## Looking through films with (110) faces that contain silicon for a target work function

You wanted to know which of the 15 films with (110) faces that contain silicon has a work function of 3.68 eV, within 0.05 eV. Since the work function has to be calculated for one candidate at a time, I ran them one after another with PBE in Quantum ESPRESSO 7.5.

The following table gives the mean nearest-neighbour distance of all the candidates, as found in earlier calculations.

| candidate | crystal structure | film | mean nearest-neighbour distance (Å) |
|---|---|---|---|
| MoSiGe(110) | I4mm | 4.6 Å | 2.530 |
| Ti5Al3Si2(110) | – | 10 Å, Si at the surface | 2.754 |
| CoNiSiGe(110) | Pmm2 | 4.5 Å | 2.323 |
| PdPtSi(110) | half-Heusler | 4.1 Å | 2.424 |
| ZrTiSi4(110) | F222 | 8.6 Å | 2.545 |
| HfCoSi(110) | half-Heusler | 10.2 Å | 2.410 |
| CoSi2(110) | fluorite | 9.5 Å | 2.306 |
| SrSi2(110) | I4_1/amd | 4.7 Å | 2.616 |
| TiSiGe(110) | F222 | 4.3 Å | 2.517 |
| Co3Ni2Si5(110) | – | 10 Å, Ni at the surface | 2.385 |
| VCo2Si(110) | Heusler | 8.0 Å | 2.382 |
| TiMoSi4(110) | F222 | 8.2 Å | 2.490 |
| NiPdSi(110) | half-Heusler | 5.9 Å | 2.346 |
| RuSi(110) | CsCl type | 8.3 Å | 2.491 |
| FeRu2Si(110) | Heusler | 6.3 Å | 2.509 |

Since earlier results for films with (110) faces that contain silicon show that a larger mean nearest-neighbour distance mostly comes with a smaller work function, I let this guide the choice.

For RuSi(110), the first one I calculated, the result was 4.88 eV. That is too high, so next I took a crystal with a larger mean nearest-neighbour distance: Ti5Al3Si2(110), whose mean nearest-neighbour distance is 2.754 Å. It gave 3.67 eV. That makes this crystal the one being looked for, and the search stops here.